It is to be determined at which pressure a density of 8.72 g/cm³ ± 0.03 g/cm³ is obtained for Zr4Ru2N (Fd-3m). PBEsol calculations are run in Quantum ESPRESSO for this. The runs are restricted to 0, 4, 8 and 16 GPa.

The first run is made at 0 GPa, and 8.39 g/cm³ is obtained. It is known that pressure raises the density. With the current value too low, the search was therefore moved to 4 GPa, which gave 8.56 g/cm³.

About 7.8 GPa is obtained as a linear estimate from the last two runs. 8 GPa is the nearest setting available, and 8.72 g/cm³ is found there. The target of 8.72 g/cm³ is reached within the tolerance. No further settings were tried.

The runs described in this section are listed below in chronological order.

```
pressure (GPa),density (g/cm³)
0,8.39
4,8.56
8,8.72
```